I want to find the biaxial strain in the (111) plane at which CdS (zinc blende) has a density of 4.824 g/cm³, within 0.008 g/cm³. For this I use WC in Quantum ESPRESSO. For this question I work with the settings 0, +1, +2 and +3 % only, because those are the ones at which a run can be done.

At +2 % I obtain 4.720 g/cm³. So far the result is too low, and I know that stretching a crystal usually lowers its density. That points me to +1 %. It gives 4.770 g/cm³.

If the value changed linearly, the target would be reached at about -0.1 %. The closest available setting is 0 %. It gives 4.821 g/cm³. That meets the target 4.824 g/cm³ within the tolerance, and I stop.